## The density of crystals that contain tantalum and the selection of a candidate

The question here is which of 13 crystals that contain tantalum has a density of 18.7 g/cm³, within 0.3 g/cm³. The density is calculated for one candidate at a time with r2SCAN in the unnamed code.

The following table gives the known mean atomic mass of every candidate.

| candidate | structure | mean atomic mass (u) |
|---|---|---|
| TaN | P-62m | 97 |
| Ta4Re4H | P2 | 163 |
| Ta3N5 | Cmcm | 77 |
| Ba2TaBiO6 | Fm-3m | 76 |
| Ta4C3 | Pm-3m | 109 |
| LiTaO3 | R3c | 47 |
| Ta3N | Cu3Au type | 139 |
| Ta2C | P4/nmm | 125 |
| Ta4O | P4/mmm | 148 |
| TaAs | rock salt | 128 |
| TaN | NiAs type | 97 |
| Ta2C | CdI2 type | 125 |
| Ta3N2 | P-3m1 | 114 |

Among crystals that contain tantalum, a higher mean atomic mass has mostly gone with a higher density in earlier results, and the choice of candidates follows this. For Ta3N2, the first candidate, the density comes out as 13.7 g/cm³. Next comes Ta4Re4H, chosen for its higher mean atomic mass of 163 u because the last result was too low, and it yields 18.5 g/cm³. Here the tolerance is met, and this crystal is the one that was looked for.